Task: among 14 crystals of space group Cm, find one with a Debye temperature of 279.44 K, within 4.00 K. Each candidate is calculated in turn with Stillinger-Weber in LAMMPS 22 Jul 2025. The mean atomic mass of each candidate is already known:

| candidate | mean atomic mass (u) |
|---|---|
| Cd5HgSeS5 | 83.5 |
| ZnCd6Te6Se | 113.2 |
| Zn3CdHg2Se6 | 98.6 |
| Zn3HgTe2SeS | 95.4 |
| Zn5Te4Se | 91.6 |
| ZnCd4Te2Se2S | 96.0 |
| Cd3Hg3Te3Se2S | 126.0 |
| Zn4TeS3 | 60.7 |
| Zn2Hg3Se2S3 | 98.7 |
| Zn5Cd5Te8S2 | 98.7 |
| ZnHg2SeS2 | 101.6 |
| Cd5HgTe3Se3 | 115.2 |
| Cd3HgTeSe2S | 106.9 |
| Cd4TeS3 | 84.2 |

Among crystals of space group Cm, earlier results link mean atomic mass and Debye temperature. A higher mean atomic mass mostly means a lower Debye temperature. We pick candidates on that basis.

1. The calculation for ZnHg2SeS2 comes first. It gives a Debye temperature of 212.20 K.
2. The result is below the target. We pick a crystal with a lower mean atomic mass. This is Cd5HgSeS5, at 83.5 u. It gives 290.87 K.
3. From the last two results, a straight line points to a mean atomic mass near 86.1 u. Cd4TeS3 is nearest among the rest, at 84.2 u. It gives 280.34 K.

The result meets 279.44 K. This is the crystal we sought, found after three runs.